I ran PET-MAD-S 1.6 in UPET to find the biaxial strain in the (001) plane at which HfNb2WN4 (Pmm2) reaches a density of 11.60 g/cm³. The tolerance was 0.01 g/cm³. At the moment the only settings I can compute are 0, +0.5, +1 and +1.5 %.

Starting at 0 %, I got 11.76 g/cm³. The current value is too high. The relevant fact here is that stretching a crystal usually lowers its density. Following it, the next setting is +0.5 %. That run gives 11.68 g/cm³. A straight line through the last two runs reaches the target at about +1.00 %. The nearest available setting is +1 %, which gives 11.60 g/cm³. That result meets the target within the tolerance. No further runs are needed.